## Crystals of space group P4/mmm: search for a crystal with the required volume per atom

Which of 13 crystals of space group P4/mmm has a volume per atom of 11.0 Å³, within 0.3 Å³? Candidates were calculated one at a time using AM05 in SIESTA 5.4.2. The mean atomic mass was known for each candidate in advance:

| candidate | mean atomic mass (u) |
|---|---|
| Sr2ZrPbO6 | 56.97 |
| CaTi2PbO6 | 43.90 |
| MgCdO2 | 42.18 |
| BaAl2SnO6 | 40.60 |
| CaCdF4 | 38.08 |
| Sr2NbSnO6 | 48.29 |
| BaSr2Ti3O9 | 40.01 |
| TiTa2Al | 109.19 |
| BaSr2Hf3O9 | 66.14 |
| CrInCN | 48.21 |
| Sc2CuAu | 87.61 |
| BaSr2Zr3O9 | 48.68 |
| CaIn2Sn | 97.11 |

Earlier results for crystals of space group P4/mmm showed that those with a higher mean atomic mass mostly had a larger volume per atom. This trend was used to choose the next candidate.

TiTa2Al was calculated first. Its volume per atom came out at 16.6 Å³. To bring the value down, a lower mean atomic mass was needed. Sc2CuAu, at 87.61 u, was calculated and returned 17.7 Å³. With Sc2CuAu, the value moved away from the target even though the mean atomic mass suggested otherwise. The search continued with this in mind. Since the value exceeded the target, CrInCN was chosen for its lower mean atomic mass of 48.21 u. The result was 11.2 Å³. This crystal satisfied the criterion, and the search was closed.